## Finding the biaxial strain in the (11-20) plane that sets the minimum direct gap of ZnS (P6_3mc)

This search looks for the biaxial strain in the (11-20) plane at which the minimum direct gap of ZnS (P6_3mc) comes to 2.334 eV, within 0.020 eV. Each run uses r2SCAN+D4 in VASP. Before these calculations, the structures had been relaxed with HSE06. Only the values -2.4, -1.2, 0, +1.2 and +2.4 % can be sampled in the calculations.

A first run at 0 % yields 2.645 eV. This is too high. One run does not show which way to go, so a second run is made at +2.4 %. It gives 2.348 eV. The result is within the tolerance, so the search stops. In total we made two runs.